LiInH2F2 (R3m): pressure needed for a given mean nearest-neighbour distance

The pressure is sought at which the mean nearest-neighbour distance of LiInH2F2 (R3m) comes to 1.8616 Å, to within 0.0030 Å. Runs use PBEsol with VASP 6.6.1. The answer is limited to the computed settings, which are 0, 2, 4, 6 and 8 GPa.

At 0 GPa, the starting point, the result is 1.9149 Å.

The last result is too high. As pressure usually brings the atoms closer together, the next candidate is 4 GPa, whose run gives 1.8807 Å.

A linear estimate through the last two points gives about 6.2 GPa, so the next run is at 6 GPa. It yields 1.8637 Å.

The result lies within the tolerance, and the search stops here.